## Selecting one of the crystals of the Cu3Au type that contain iridium by its formation energy

Among 8 crystals of the Cu3Au type that contain iridium, one is sought whose formation energy lies within 0.030 eV/atom of -0.779 eV/atom. Each candidate is calculated in turn with PBEsol in Quantum ESPRESSO.

The table below lists the mean nearest-neighbour distance of each candidate, taken from earlier calculations.

```
candidate	mean nearest-neighbour distance (Å)
NbIr3	2.743
HfIr3	2.773
VIr3	2.683
Cu3Ir	2.573
Pt3Ir	2.752
PtIr3	2.723
NiIr3	2.662
TaIr3	2.745
```

For crystals of the Cu3Au type that contain iridium, previous results show that the formation energy is mostly lower where the mean nearest-neighbour distance is larger. The next candidate is chosen with this in mind.

The search starts with VIr3, which gives -0.486 eV/atom. Too high. Moving to a larger mean nearest-neighbour distance, the search takes PtIr3, whose mean nearest-neighbour distance is 2.723 Å, and obtains 0.093 eV/atom. The outcome for PtIr3 runs counter to the expected tendency. Clearly more than the mean nearest-neighbour distance matters here. The search is continued. Since the value lies above the target, HfIr3 is chosen for its larger mean nearest-neighbour distance of 2.773 Å. Its result is -0.791 eV/atom. The result matches the target of -0.779 eV/atom, so this crystal is the one looked for, found after three runs.